We seek the biaxial strain in the (10-10) plane at which the Fermi velocity of NiAs (NiAs type) reaches 5.476 ×10⁵ m/s within 0.005 ×10⁵ m/s, using calculations with WC in GPAW. Runs exist for -1.5, 0, +1.5 and +3 % and for no other setting.

A first run at +1.5 % gives 5.462 ×10⁵ m/s.

The result is below the target. To find the direction, a second run is made at 0 %, which gives 5.385 ×10⁵ m/s.

Since the last step went the wrong way, +3 %, on the other side, comes next and gives 5.486 ×10⁵ m/s.

Between the neighbouring settings +1.5 % and +3 % the result passes the target of 5.476 ×10⁵ m/s, yet neither run is within tolerance. The nearest result is 5.486 ×10⁵ m/s, from +3 %. Interpolating linearly gives about +2.4 % for the target.

The runs described above are summarized in the following table, in order of execution.

| strain (%) | mean Fermi velocity (×10⁵ m/s) |
|---|---|
| 1.5 | 5.462 |
| 0 | 5.385 |
| 3 | 5.486 |